The task is to find the biaxial strain in the (0001) plane at which the volume per atom of ZnCdTe2 (P3m1) reaches 30.4 Å³, to within 0.1 Å³. Calculations with PBEsol in GPAW are used to answer it. For this study, calculations are possible at -0.8, 0, +0.8 and +1.6 % and at no other setting.

At 0 % the result is 30.8 Å³. The value so far is too high. Since stretching a crystal usually gives it more volume, the next setting is -0.8 %, on the side this indicates. It gives 30.4 Å³. That is close enough to the target, and the search stops at this point.